### Tuning the lattice parameter c of AlCoO3 (R-3) by pressure

At which pressure does the lattice parameter c of AlCoO3 (R-3) come to 12.7953 Å, within 0.0080 Å? I settle this with PBEsol calculations in VASP 6.6.1. The set of settings I can compute is fixed to 0, 3, 6 and 9 GPa, and no other setting can be checked.

I start at 0 GPa. The result is 12.8528 Å. The result so far is too high. Since pressure usually shortens the lattice parameters, I move to 3 GPa, which gives 12.7965 Å. With this the target is met, and I close the search after two runs.